A target formation energy: choosing among crystals of space group Pmmm

Here the search runs over crystals, not settings: 10 crystals of space group Pmmm, each calculated in turn with PBE in CP2K, until one has a formation energy of -1.43 eV/atom within 0.10 eV/atom. We already have the mean atomic mass for all of them, as listed below.

```
candidate	mean atomic mass (u)
Ta5VC6	85.65
ZrHfNb2N4	63.94
ZrHf2TiO8	52.01
ZrHfTi2O8	41.12
W2SiGeO8	49.70
ReW6Mo	173.15
Ta2Al3Ru3	93.26
YCd4SbS3O	77.25
Nb3Al5	51.70
Hf2NbVSi4	76.65
```

Earlier results for crystals of space group Pmmm show that those with a higher mean atomic mass mostly have a higher formation energy. We use this to guide the choice.

1. The calculation for ZrHf2TiO8, the first candidate, gives -3.38 eV/atom.
2. Since the value is too low, the next candidate has a higher mean atomic mass: Ta2Al3Ru3 with 93.26 u, giving -0.45 eV/atom.
3. From the last two results, a linear estimate gives a mean atomic mass of about 79.46 u. We take YCd4SbS3O, the nearest remaining crystal at 77.25 u, and get -0.72 eV/atom.
4. This lies above the target. A crystal with a lower mean atomic mass comes next, namely ZrHfNb2N4 (63.94 u), and the result is -1.46 eV/atom.

This crystal meets the target within the tolerance, and the search ends after four runs.